The target is a band gap of 0.42 eV for Ga2CuPSe2 (I-4m2), within 0.01 eV, and the variable to adjust is the share of Se replaced by S. Each run was a calculation with PBEsol in the unnamed code. For this part of the report, the only settings that could be modelled were 0, 25, 50, 75 and 100 %.

The first run, at 25 %, gives 0.23 eV.

This is too low. One result is not enough to tell which way to move, so a second run was done at 50 %, and it gives 0.32 eV.

A linear estimate based on the last two runs gives about 78 %. The nearest available setting is 75 %, and there the result is 0.35 eV.

Moving in the same direction but further, to 100 %, gives 0.42 eV.

The result is within the tolerance of the target, so the search finished after four runs.

For reference, every run is summarised in the following table in the order it was performed.

| share replaced (%) | band gap (eV) |
|---|---|
| 25 | 0.23 |
| 50 | 0.32 |
| 75 | 0.35 |
| 100 | 0.42 |